Using PBE in VASP, we calculate the density of 12 crystals of space group P-43m one by one until we find a value within 0.200 g/cm³ of 6.573 g/cm³. The candidates and their known mean atomic mass are listed below.

| candidate | mean atomic mass (u) |
|---|---|
| Si5N3 | 22.8 |
| MgZn3O4 | 35.6 |
| TiMoSe4 | 76.6 |
| V3AlN4 | 29.5 |
| ZrTa3N4 | 86.3 |
| Al4Ga3 | 45.3 |
| Sr3Sc4Ta | 78.0 |
| Na4Os | 56.4 |
| ScAl3As4 | 53.2 |
| Al4N3 | 21.4 |
| Ga4SbAs3 | 78.2 |
| Si7P | 28.4 |

Earlier results for crystals of space group P-43m show that those with a higher mean atomic mass mostly have a higher density. We use this to guide the choice of the next candidate. The calculation for Al4N3, our first candidate, returns 2.959 g/cm³. Since the value is too low, the next choice is Ga4SbAs3, whose mean atomic mass of 78.2 u is higher. It yields 5.123 g/cm³. To bring the value up toward the target, we try a higher mean atomic mass. ZrTa3N4, at 86.3 u, gives 8.304 g/cm³. Result of the search: no match. The values computed so far, read against the search rule, place the required mean atomic mass between 78.2 u and 86.3 u. None of the candidates we have not yet tried lies in that range. The value for Ga4SbAs3, 5.123 g/cm³, was the closest.